The aim is to find the biaxial strain in the (001) plane at which the density of Ti3VSi8 (C222) reaches 4.296 g/cm³, within 0.007 g/cm³. This is determined by calculations with CHGNet 0.3.0 in the chgnet package. Runs can be performed at -2, -1, 0, +1 and +2 %, and at no other setting.

The search starts at +1 %, with a result of 4.178 g/cm³.

It is known that stretching a crystal usually lowers its density. As the value was too low, the search moved to -1 %, and the result was 4.258 g/cm³.

A straight line through the last two runs reaches the target at about -2.0 %. The nearest available setting is -2 %, which gives 4.294 g/cm³.

The result agrees with the target of 4.296 g/cm³ within the tolerance, so no further runs were made.